## Searching crystals of space group P3m1 that contain arsenic for a wanted maximum zone-centre phonon frequency without LO shift

The goal is a maximum zone-centre phonon frequency without LO shift of 242.9 cm⁻¹, within 6.0 cm⁻¹. The candidates are 10 crystals of space group P3m1 that contain arsenic. We calculate them one after the other with PBEsol, using VASP. The table below shows the mean nearest-neighbour distance for each candidate. These values come from earlier calculations.

```
candidate   mean nearest-neighbour distance (Å)
Ga4Sb2AsP                                2.4874
GaTlAsP                                  2.4891
In4Sb2AsP                                2.6721
AlBSbAs                                  2.3120
Al4Sb2AsP                                2.5026
Al2SbAsP2                                2.4402
Ga2InSbAs2                               2.5427
AlGaInAs3                                2.4971
Al2InAs3                                 2.4821
LuMgCuAs2                                2.5700
```

Among crystals of space group P3m1 that contain arsenic, the maximum zone-centre phonon frequency without LO shift is mostly lower where the mean nearest-neighbour distance is larger. This is known from earlier results. We choose candidates with it in mind.

The first candidate is Ga4Sb2AsP. The calculation gives 345.7 cm⁻¹. The result is too high, so we go to a larger mean nearest-neighbour distance. The next candidate is Ga2InSbAs2 (mean nearest-neighbour distance 2.5427 Å). We get 244.7 cm⁻¹. This value is close enough to 242.9 cm⁻¹. We have found our crystal.